## Share of Ba replaced by Sr needed for a given mean nearest-neighbour distance in BaS (rock salt)

This entry records a search for the share of Ba replaced by Sr at which BaS (rock salt) attains a mean nearest-neighbour distance of 3.213 Å to within 0.010 Å, using r2SCAN in GPAW. Calculations for this entry are available only at 0, 25, 75 and 100 %.

Starting at 75 %, the calculation gives 3.080 Å. Since the result is too low and one run cannot indicate the direction, 0 % is tried next, with the result 3.220 Å. The value is close enough to the target of 3.213 Å, which ends the search after two runs. If one interpolates between the runs, the point where the value is exactly 3.213 Å lies near 3.8 %.